Let us find, among 12 crystals of space group P4/mmm, one whose volume per atom is 15.108 Å³ within 0.300 Å³. We calculate the candidates one by one with PBE in VASP. We already know the mean atomic mass of every candidate, as listed below.

```
candidate   mean atomic mass (u)
TiCd2SiO6                   39.7
Sr3Fe2NiO6                  44.1
SnPbB12                     32.5
HfZn5Ni                     80.6
MnFe2Co2Ni                  57.2
Al2Pt                       83.0
LaTiAl2O6                   33.7
Sr3Ti2SnO9                  41.4
CoCuO2                      38.6
InSn                       116.8
Zn2AlNi3                    55.6
SrHfAl2O6                   41.6
```

For crystals of space group P4/mmm, earlier results show the mean atomic mass and the volume per atom mostly rising together, so a higher mean atomic mass suggests a larger volume per atom. That guides our choice.

First up is TiCd2SiO6, with a result of 10.571 Å³. This is too low, so a crystal with a higher mean atomic mass is chosen next: MnFe2Co2Ni, with a mean atomic mass of 57.2 u. It gives 11.722 Å³. A linear estimate from the last two results suggests a mean atomic mass of roughly 108.7 u. We take InSn, whose mean atomic mass of 116.8 u is nearest, and get 27.782 Å³. That's above the target. Next is HfZn5Ni, whose mean atomic mass is lower at 80.6 u, and it gives 15.911 Å³. The search ends without finding a suitable crystal. By our rule and the values computed so far, the mean atomic mass should lie between 57.2 u and 80.6 u, yet none of the remaining candidates falls there. The closest result was for HfZn5Ni, which gave 15.911 Å³.